## On the biaxial strain in the (010) plane required for a prescribed density of ZrSi (Pnma)

For ZrSi (Pnma), the biaxial strain in the (010) plane is sought that yields a density of 5.48 g/cm³, with a tolerance of 0.01 g/cm³. Answers are obtained from PBE calculations carried out with VASP. Runs could be performed exclusively at -1.5, -0.75, 0, +0.75 and +1.5 %, and no intermediate settings were considered.

We begin at 0 %, which gives 5.58 g/cm³. The value obtained so far is too high. Since stretching a crystal usually lowers its density, the next run used +1.5 %, which gave 5.48 g/cm³. With this result inside the tolerance, the search is complete after two runs in total.